The task is to find, among 12 crystals that contain oxygen, one with a band gap of 5.73 eV, give or take 0.20 eV. Each candidate is calculated in turn with PBE in ABINIT. The atomic positions and cells come from an earlier relaxation with PBEsol. Each candidate comes with a known mean atomic mass:

| candidate | mean atomic mass (u) |
|---|---|
| SiO2 (C222_1) | 20 |
| ScInCdO4 (R3m) | 48 |
| YVO4 (I4_1/amd) | 34 |
| ZrO2 (P2_1/c) | 41 |
| Li2NbAgO4 (P-6m2) | 35 |
| ScNbO4 (P-4m2) | 34 |
| YAl3O6 (R-3) | 27 |
| ZnSiO3 (Pnma) | 28 |
| ZnCdO2 (Cmmm) | 52 |
| LuVO4 (I4_1/amd) | 48 |
| BaGe2PbO6 (P4/mmm) | 59 |
| SrCaHf2O6 (P4/mmm) | 58 |

Earlier results for crystals that contain oxygen show a pattern. Those with a higher mean atomic mass mostly have a smaller band gap. That helps steer the search.

1. The search opens with Li2NbAgO4. Its band gap is 0.00 eV.
2. This is below the target. A candidate with a lower mean atomic mass should help, and SiO2 has one, at 20 u. Its result is 5.65 eV.

It lies within the tolerance, so this is the crystal that was sought. The search took two runs.